The band gap of 9 crystals of space group R-3m is calculated one candidate at a time, with PBE in GPAW, until one reaches 1.80 eV within 0.08 eV. Before these calculations, each structure was relaxed with PBEsol.

Known mean atomic mass of the candidates:

```
candidate   mean atomic mass (u)
Sc2TeSe                    74.12
TiSnC2                     47.65
NiO                        37.35
ScInN2                     46.95
NiCu                       61.12
ZnGeN2                     41.51
LiPt2S3                    82.21
LiGaO2                     27.17
LiAgSb2F12                 36.64
```

Among crystals of space group R-3m, those with a higher mean atomic mass have mostly had a smaller band gap in earlier results, and the search uses this.

TiSnC2 is calculated first and gives 0.00 eV. The value falls short of the target, so the next candidate has a lower mean atomic mass. LiGaO2, at 27.17 u, gives 4.12 eV. Drawing a straight line through the two most recent results points to a mean atomic mass of roughly 38.70 u. Among the candidates left, NiO lies closest, at 37.35 u, and its calculation returned 0.94 eV. The last two results, joined by a straight line, suggest a mean atomic mass of about 34.60 u. The nearest candidate still available is LiAgSb2F12 at 36.64 u. It gives 1.83 eV. That is close enough to the target, and this crystal is the one looked for.